Aim: find the strain along [1-100] under uniaxial stress at which Ti3GeC2 (P6_3/mmc) has a mean nearest-neighbour distance of 2.192 Å, within 0.001 Å. Method: PBEsol, run in GPAW 26.7.0. No setting other than -3, -2, -1 and 0 % can be run.

Starting at 0 %, the value comes out at 2.202 Å. The value so far is too high. Since stretching a crystal usually moves its atoms apart, the next setting is −2 %, on the side this points to. It gives 2.183 Å. On a linear estimate the target lies at about −1.1 %. The nearest setting that can be used is −1 %. It gives 2.192 Å. That meets the target of 2.192 Å within the tolerance, so no further runs are needed.